Among 10 crystals that contain silicon, we look for one whose mean nearest-neighbour distance equals 2.320 Å, within 0.020 Å, calculating one candidate after another with r2SCAN in the unnamed code. The following table gives the mean atomic mass of the candidates, known before the search.

```
candidate	structure	mean atomic mass (u)
NbSiC2	P6_3mc	36
Si2GeN4	Imma	26
Ti2Pt2SiGe	R3m	98
Pd2Pt2SiGe	P-6m2	117
TaSi2	Fddd	79
Co4SiGe3	R3	60
Ru6MoSi6	P6/mmm	67
Ti2WSi2	P4/mbm	67
NiPt3Si3Ge	Pm	100
HfTaW2Si4	Pm	105
```

The search draws on earlier results for crystals that contain silicon, which show that a higher mean atomic mass mostly comes with a larger mean nearest-neighbour distance.

The first candidate is Pd2Pt2SiGe, with a mean nearest-neighbour distance of 2.557 Å.

To bring the result down toward the target, we choose a lower mean atomic mass: Ti2Pt2SiGe with 98 u, giving 2.536 Å.

This is too high, so the next candidate has a lower mean atomic mass: Ru6MoSi6, at 67 u. It gives 2.413 Å.

The last two results suggest, by a linear estimate, a mean atomic mass of about 44 u, so the next candidate is NbSiC2 (36 u). Its result is 1.959 Å.

Joining the last two results by a straight line gives a mean atomic mass of roughly 61 u. We take Co4SiGe3 (60 u), the nearest candidate left, and obtain 2.328 Å.

This crystal is the one the search looks for, so the search ends here.